At which strain along [1-100] under uniaxial stress does the density of Ti2CN (R-3m) reach 5.237 g/cm³, within 0.005 g/cm³? We answer this with GFN1-xTB calculations in tblite. No setting other than 0, +1.5, +3 and +4.5 % can be sampled.

The first run, at +4.5 %, gives 5.204 g/cm³.

+1.5 % is chosen next because the value is too low and stretching a crystal usually lowers its density. This run gives 5.273 g/cm³.

From a straight line through the last two runs, the target lies near +3.1 %. Running at the nearest setting, +3 %, yields 5.239 g/cm³.

The search is complete after three runs, since this value matches the target within the tolerance.